The question was what strain along [001] under uniaxial stress brings the band gap of Ba3ZrSn2O9 (P4/mmm) to 1.35 eV, give or take 0.01 eV. I searched for the answer with rev-vdW-DF2 in CP2K. I should mention that the geometries were relaxed beforehand with PBEsol. Runs are possible only at -0.5, 0, +0.5 and +1 %.

The first calculation was at +1 %. It came out at 1.31 eV. The value from my first run was too low, and that run had used the last setting available in that direction. That left one side only, so I tried 0 % and got 1.40 eV. A linear estimate from the two latest runs gives about +0.56 %. The nearest available setting is +0.5 %, and there the result was 1.35 eV. Close enough to the target, so I stopped here.